## Screening crystals of 5 elements by minimum direct gap

We looked for a crystal among 12 crystals of 5 elements whose minimum direct gap is 1.460 eV, within 0.200 eV, calculating one candidate at a time using r2SCAN in VASP.

Below, each candidate is listed with its formation energy as found in earlier calculations.

```
candidate             formation energy (eV/atom)
RbZn2BBr2O3 (R32)                        -1.9820
Sc3Al3Ga5BN12 (P31m)                     -1.1369
Rb2SnI4BrCl (I4mm)                       -1.3102
Al2GaInSb2P2 (Cm)                        -0.3071
Cd2Bi2S4IBr (Cm)                         -0.6887
CuAgHgGeS4 (I-4)                         -0.3373
CsRbAgBiCl6 (F-43m)                      -1.5453
KBe2BCl2O3 (R32)                         -2.5715
KBaTiNbO6 (F-43m)                        -3.1301
Al8Ga2Sb5AsP4 (C2)                       -0.3869
Tl2SnBiAsS6 (P3)                         -0.4087
KCdCO3F (P-6m2)                          -1.9262
```

Earlier results for crystals of 5 elements show that those with a higher formation energy mostly have a smaller minimum direct gap. This guides the choice of the next candidate.

The first candidate is RbZn2BBr2O3, whose minimum direct gap comes out at 4.494 eV. Above the target, so the search turns to a higher formation energy. For Al8Ga2Sb5AsP4, with a formation energy of -0.3869 eV/atom, the result is 1.095 eV. A straight line through the last two results puts the target at a formation energy of about -0.5582 eV/atom. Of the crystals left, Cd2Bi2S4IBr comes nearest (-0.6887 eV/atom), and it gives 2.129 eV. A straight-line estimate through the last two results lands at a formation energy of about -0.4934 eV/atom. Since Tl2SnBiAsS6, at -0.4087 eV/atom, is closest among the rest, it was run next and gave 1.411 eV. So this is the crystal we were after, and no further candidates need checking.